### Lattice parameter a of Al2O3 (R-3) as a function of share of Al replaced by Ga

The share of Al replaced by Ga at which the lattice parameter a of Al2O3 (R-3) reaches 5.108 Å, within 0.010 Å, is sought by calculations with PBE in VASP 6.6.1. The available settings are limited to 0, 25, 50, 75 and 100 %.

A value of 4.929 Å results from the initial run at 25 %. The value falls short of the target. Since the direction is not known from a single run, a second run is made at 50 %, giving 4.965 Å.

Since the target was approached but not reached, the next run is made further on, at 100 %, giving 5.102 Å. The tolerance is met, and the search is concluded after three runs.